There are 13 crystals that contain scandium to choose from, and the aim is an effective electron mass of 2.2 mₑ, within 0.1 mₑ. Each candidate's effective electron mass is computed separately at the mBJ level in VASP 6.6.1. The crystal structures had previously been relaxed with PBE.

For each candidate the minimum direct gap has been computed before, and the results are set out here.

| candidate | minimum direct gap (eV) |
|---|---|
| Y2ScAlO6 (P4/mmm) | 3.5 |
| YScIn2N4 (Pmm2) | 2.4 |
| ScTaSn2O6 (P4/mmm) | 2.5 |
| CaYScO4 (I4mm) | 4.9 |
| YSc2InN4 (P4mm) | 1.4 |
| YSc2GaN4 (P4/mmm) | 1.3 |
| ScInN2 (C2/m) | 3.0 |
| YScO3 (R3c) | 5.7 |
| ScAl2GaN4 (Pm) | 4.4 |
| ScGa2InO6 (R3) | 4.6 |
| Sc2AlInN4 (P2/m) | 2.4 |
| LaYSc2O6 (P-3m1) | 4.5 |
| ScIn3O6 (R3) | 3.9 |

Earlier results for crystals that contain scandium show that those with a larger minimum direct gap mostly have a larger effective electron mass, and this guides the choice of candidate. Starting with ScGa2InO6, one obtains an effective electron mass of 0.4 mₑ. The next candidate, YScO3, has a larger minimum direct gap, namely 5.7 eV, since the last result was too low. Its value is 2.2 mₑ. The target of 2.2 mₑ is matched to within the tolerance, and the search among the crystals stops here.